The question addressed here is which of 11 films that contain indium reaches a surface energy of 0.277 J/m², with a tolerance of 0.005 J/m². It is answered by calculating the surface energy with CHGNet 0.3.0 in the chgnet package, candidate by candidate.

The following table lists the mean nearest-neighbour distance of the candidates, taken from previous calculations.

| candidate | crystal structure | film | mean nearest-neighbour distance (Å) |
|---|---|---|---|
| Al2InSb3(11-20) | P3m1 | 9.0 Å | 2.67 |
| ScInN2(110) | P4/mmm | 9.1 Å | 2.20 |
| GaInP2(100) | Pmn2_1 | 4.0 Å | 2.35 |
| NaInO2(10-10) | R-3m | 5.7 Å | 2.15 |
| GaIn3P4(010) | Cm | 8.1 Å | 2.44 |
| GaIn2Sb2N(100) | I-4m2 | 8.2 Å | 2.41 |
| CuInS2(110) | I-42d | 7.9 Å | 2.31 |
| GaInSbAs(11-20) | P3m1 | 8.7 Å | 2.55 |
| K2InTl(110) | F-43m | 8.7 Å | 3.35 |
| InP(110) | zinc blende | 8.3 Å | 2.51 |
| In3AsP2(100) | Imm2 | 4.2 Å | 2.50 |

Earlier results for films that contain indium show that those with a larger mean nearest-neighbour distance mostly have a lower surface energy. This trend guides the choice of the next candidate. The initial calculation, for GaIn3P4(010), returns 0.190 J/m². Too low. The search turns to GaInP2(100), whose mean nearest-neighbour distance of 2.35 Å is smaller, and finds 0.279 J/m². This is close enough to the target of 0.277 J/m², and the search concludes with this crystal after two runs.